### Selection by density within a set of crystals of space group P-6 that contain nitrogen

This search covers 10 crystals of space group P-6 that contain nitrogen. The target is a density of 10.65 g/cm³, within 0.30 g/cm³. r2SCAN calculations in VASP are run for one candidate at a time. The known mean atomic mass of each candidate is given in the following table.

| candidate | mean atomic mass (u) |
|---|---|
| Ta2VN3 | 75.81 |
| Na3Sc3Ga2N6 | 30.52 |
| TaVN2 | 64.98 |
| Ta4NbVN6 | 79.31 |
| Na3Al3Ga2N6 | 26.67 |
| TiWN2 | 64.93 |
| NbMo2N3 | 54.47 |
| NbV2N3 | 39.47 |
| TiTa2Nb2MoN6 | 64.63 |
| Ta2NbN3 | 82.80 |

Among crystals of space group P-6 that contain nitrogen, a higher mean atomic mass mostly goes with a higher density. The search uses this rule to choose the next candidate.

1. First, NbV2N3 is calculated. The result is 6.50 g/cm³.
2. The target is higher than this result. A candidate with a higher mean atomic mass is therefore chosen. TiWN2, at 64.93 u, gives 10.23 g/cm³.
3. The target is estimated at a mean atomic mass of about 67.80 u by a straight line through the last two points, and TaVN2, with 64.98 u, is the closest remaining choice. It gives 10.46 g/cm³.

This is the crystal that was looked for. No further candidates need to be checked.